Matching the density of states near the Fermi level of NbMo (Cmmm) to a target through the thickness of a film with (010) faces

Question: which thickness of a film with (010) faces gives NbMo (Cmmm) a density of states near the Fermi level of 0.79 states/eV per atom, to within 0.01 states/eV per atom? Runs with SIESTA at the AM05 level settle it. The geometries come from an earlier PBE relaxation. No setting other than 4.6, 9.2, 13.8 and 18.4 Å can be run.

The run at 4.6 Å comes first and gives 1.31 states/eV per atom.

Since the first run was already at an end of the range and came out too high, all remaining settings lie on one side. 13.8 Å is next and gives 0.82 states/eV per atom.

Continuing in the same direction to 18.4 Å gives 0.79 states/eV per atom, since the last step was not enough.

That matches 0.79 states/eV per atom within tolerance, so the search stops here, after three runs.

The full sequence of runs is given below.

| thickness (Å) | DOS within 0.2 eV of the Fermi level (states/eV per atom) |
|---|---|
| 4.6 | 1.31 |
| 13.8 | 0.82 |
| 18.4 | 0.79 |